For Al4FeHgSe8 (F-43m), which biaxial strain in the (001) plane brings the volume per atom to 21.909 Å³, give or take 0.010 Å³? We find out by running PET-OMat-S+D3(BJ) in UPET. Keep in mind that the runs are limited to 0, +0.75, +1.5 and +2.25 %.

Our first calculation is at 0 %, and it gives 21.799 Å³. So far the result is too low. We know that stretching a crystal usually gives it more volume. That points us to +0.75 %, and this run gives 21.904 Å³. This is within the tolerance, and no further runs are needed.